This search goes through 10 crystals of two elements one at a time, calculating the mean nearest-neighbour distance with PBEsol in GPAW 26.7.0, until one reaches 3.354 Å within 0.030 Å. Each candidate's mean atomic mass is already on hand and is given in the table below.

| candidate | structure | mean atomic mass (u) |
|---|---|---|
| Pb5As | R32 | 185 |
| Nb2Al | P6_3/mmc | 71 |
| NiAg | CsCl type | 83 |
| SnS | WC type | 75 |
| CuAu | Amm2 | 130 |
| SnS | rock salt | 75 |
| In2O3 | R-3c | 56 |
| CrP | rock salt | 41 |
| LiCd7 | P-6m2 | 99 |
| Pd2B | I4/mcm | 75 |

Earlier results for crystals of two elements show that those with a higher mean atomic mass mostly have a larger mean nearest-neighbour distance, which guides the choice here.

A first run on In2O3 returns a mean nearest-neighbour distance of 2.129 Å.

Since that is too low, Pb5As is run next for its higher mean atomic mass (185 u). It gives 3.372 Å.

This is the crystal we were looking for, so the search stops here.